## Crystals that contain germanium with a target band gap: a computational search

We search 14 crystals that contain germanium for a band gap of 0.58 eV, allowing a tolerance of 0.07 eV. Each candidate is treated individually with VASP 6.6.1 at the rVV10 level. The following table gives the formation energy of the candidates, taken from previous calculations.

```json
[
  {"candidate": "CaMoGeO6", "structure": "P312", "formation energy (eV/atom)": -2.302},
  {"candidate": "GeBi2Te2Se2", "structure": "R3m", "formation energy (eV/atom)": -0.263},
  {"candidate": "SrMoGeO6", "structure": "P312", "formation energy (eV/atom)": -2.309},
  {"candidate": "GeBiSbSe4", "structure": "R3m", "formation energy (eV/atom)": -0.289},
  {"candidate": "MgGeSe2", "structure": "P4mm", "formation energy (eV/atom)": -0.428},
  {"candidate": "MoGePbO6", "structure": "P312", "formation energy (eV/atom)": -1.827},
  {"candidate": "Ge4TeSeSO", "structure": "Pm", "formation energy (eV/atom)": -0.421},
  {"candidate": "GeBi2Te4", "structure": "R-3m", "formation energy (eV/atom)": -0.188},
  {"candidate": "Ge7SnSe7S", "structure": "Pm", "formation energy (eV/atom)": -0.300},
  {"candidate": "Ge2SeS", "structure": "Pmc2_1", "formation energy (eV/atom)": -0.336},
  {"candidate": "GaGeBi3Te7", "structure": "P3m1", "formation energy (eV/atom)": -0.171},
  {"candidate": "HfSi3Ge2C2", "structure": "P3m1", "formation energy (eV/atom)": 0.180},
  {"candidate": "GeSiC2", "structure": "P-6m2", "formation energy (eV/atom)": 0.537},
  {"candidate": "BaMoGeO6", "structure": "P312", "formation energy (eV/atom)": -2.294}
]
```

Earlier results for crystals that contain germanium show that those with a higher formation energy mostly have a smaller band gap. This tendency guides the choice of candidates. The initial candidate, GaGeBi3Te7, returns a band gap of 0.00 eV. With the result too low, MgGeSe2 is selected for its lower formation energy (−0.428 eV/atom). Its calculated value is 0.00 eV. The result being too low, the search proceeds to MoGePbO6, whose formation energy of −1.827 eV/atom is lower. It returns 0.56 eV. With this result, the desired crystal has been found after three runs in total.